# GaInO3 (I4/mcm): pressure required for a given band gap

For GaInO3 (I4/mcm), the band gap is to be brought to 0.60 eV, within 0.01 eV, by choice of pressure. Each run is a calculation with PBE+D3(BJ) in GPAW. Before these calculations, the structures were relaxed with PBEsol. Runs can be carried out at 0, 2.5, 5 and 7.5 GPa and at no other setting.

A first calculation at 0 GPa returns 0.52 eV. The first run lies at a limit of the range, and its result is too low. Only one direction is left. The run at 5 GPa gives 0.60 eV. The result lies within the tolerance, and the search stops here, after two runs.